Screening crystals of two elements for a target density

Which of 14 crystals of two elements reaches a density of 4.611 g/cm³, within 0.300 g/cm³? We compute candidates one by one using PBE+D3(BJ) in VASP.

We already have the mean atomic mass of each candidate, listed here:

```
candidate,mean atomic mass (u)
PtS2 (P6_3mc),86.40
Nb5S8 (C2/m),55.46
SiO2 (Pna2_1),20.03
BP (P-6m2),20.89
Hf3Te4 (R-3m),149.41
Sb2Te3 (R-3m),125.26
SnO (P4/nmm),67.35
CuBi2 (I4/mmm),160.50
NaI (Cmmm),74.95
In3Te4 (R-3m),122.12
CuCl (P4/nmm),49.50
AgI (P4/nmm),117.39
ZrCl3 (P-31m),49.39
AgSn (R-3m),113.29
```

Earlier results for crystals of two elements show that those with a higher mean atomic mass mostly have a higher density. This guides the choice of candidates.

1. First candidate: BP. Its density comes out at 2.252 g/cm³.
2. We need a higher value and turn to Nb5S8, with a higher mean atomic mass of 55.46 u. It returns 5.295 g/cm³.
3. The linear estimate from the last two results points to a mean atomic mass near 47.69 u. The closest remaining candidate is ZrCl3, at 49.39 u. Result: 3.403 g/cm³.
4. The result lies below the target. Next is CuCl, whose mean atomic mass is higher (49.50 u), and it yields 4.519 g/cm³.

This crystal fits 4.611 g/cm³, so the search closes after four runs.